The question addressed here is at which biaxial strain in the (010) plane the band gap of Mg2SiGeN4 (P2_1) comes to 3.37 eV within 0.01 eV. Calculations with PBEsol in GPAW provide the answer. Calculations are available only at the settings -1, -0.5, 0, +0.5 and +1 %.

The first run, at 0 %, gives 3.44 eV.

To learn which way to move from a value above the target, a second calculation is carried out at +0.5 %. It gives 3.36 eV.

With the result inside the tolerance, the search is complete after two runs.

The runs, interpolated, indicate that 3.37 eV is met exactly at about +0.437 %.